We seek the pressure at which AlIn5N6 (Cm) attains a band gap of 1.30 eV to within 0.01 eV, determining it through HSE06@PBE calculations in GPAW 26.7.0. The structures had been optimised beforehand with PBEsol, a different method from that of the present calculations. It should be kept in mind that the available settings are limited to 0, 2.5, 5, 7.5 and 10 GPa.

A calculation at 0 GPa provides the starting value of 1.10 eV.

A value that is too low at the very end of the range leaves only the settings on one side to be tried, and the search accordingly moved to 5 GPa, where the result was 1.24 eV.

A straight line through the last two runs reaches the target at about 7.1 GPa, and the nearest available setting, 7.5 GPa, gives 1.30 eV.

This lies within the tolerance, and the search ended there.